# Which share of I replaced by Br brings the mean nearest-neighbour distance of CsRbSnI6 (F-43m) to a set value

The task is to find the share of I replaced by Br at which the mean nearest-neighbour distance of CsRbSnI6 (F-43m) reaches 2.913 Å, within 0.010 Å. We answer it with PET-OMAD-S calculations in UPET. Calculations are available only at 0, 33.3, 66.7, 83.3 and 100 %, so the answer has to be chosen from among these settings.

Starting at 0 %, the result is 3.132 Å. We started at one end of the available settings, and the value there is too high. Only the settings on the opposite side can help, so the next run uses 33.3 % and yields 3.032 Å. A linear estimate based on the last two runs gives about 73 %. The nearest possible setting, 66.7 %, yields 2.957 Å. The linear estimate from the last two runs is about 86 %, so the next run is at the nearest available setting, 83.3 %. It gives 2.918 Å. The result agrees with 2.913 Å to within the tolerance, and no further runs are needed.